Among 14 crystals that contain silver, a crystal with a mean nearest-neighbour distance of 2.94 Å within 0.03 Å is sought. The mean nearest-neighbour distance is calculated for one candidate at a time, with PBEsol in VASP. Known values of mean atomic mass for all candidates are given in the following table.

| candidate | structure | mean atomic mass (u) |
|---|---|---|
| In2Ag3Au | Pm | 125.0 |
| LiNi3AgSbO8 | R3m | 38.6 |
| LiAg2BrCl2 | P3m1 | 62.2 |
| K2InAgBr6 | Fm-3m | 78.0 |
| AgO | P2_1/c | 61.9 |
| AgAu2 | P6_3/mmc | 167.3 |
| Ag3PSe4 | Pmn2_1 | 83.8 |
| Sc2AgAuO4 | P-6m2 | 57.3 |
| La3Ag3Si2Ge | P-6 | 96.6 |
| CoCuAg2Sn2 | Immm | 95.9 |
| Ag3Au3Pb2 | R3m | 166.1 |
| Al2Co2Ag | R-3m | 55.9 |
| KNa2Ti2AgO6 | C2 | 32.1 |
| Zn3Ga2Ag3 | Amm2 | 82.4 |

The choice is guided by earlier results for crystals that contain silver, in which a higher mean atomic mass mostly came with a larger mean nearest-neighbour distance.

1. The mean nearest-neighbour distance of Zn3Ga2Ag3, taken first, comes out as 2.74 Å.
2. A higher mean atomic mass is sought because the last value is too low. The candidate La3Ag3Si2Ge (96.6 u) is taken and gives 2.87 Å.
3. As the last value lies below the target, In2Ag3Au, with a higher mean atomic mass of 125.0 u, follows. It yields 2.90 Å.
4. A linear estimate from the last two results places the target at a mean atomic mass near 162.9 u. The closest remaining candidate is Ag3Au3Pb2, at 166.1 u, which yields 2.92 Å.

This result is close enough to 2.94 Å, and the crystal is taken as the one sought. In total, four runs were made.